**Reaching a target volume per atom in SiSn (R-3m) by varying the biaxial strain in the (11-20) plane**

Which biaxial strain in the (11-20) plane gives SiSn (R-3m) a volume per atom of 26.5 Å³, within 0.1 Å³? We find out by calculation with PBEsol in VASP. Runs are available only at -1, 0, +1 and +2 %.

At 0 %, the first run yields 26.9 Å³. At this point the value is too high. A known fact helps here: stretching a crystal usually gives it more volume. It points the search toward −1 %. The value for −1 % is 26.5 Å³. That result is close enough to the target of 26.5 Å³. The search stops here.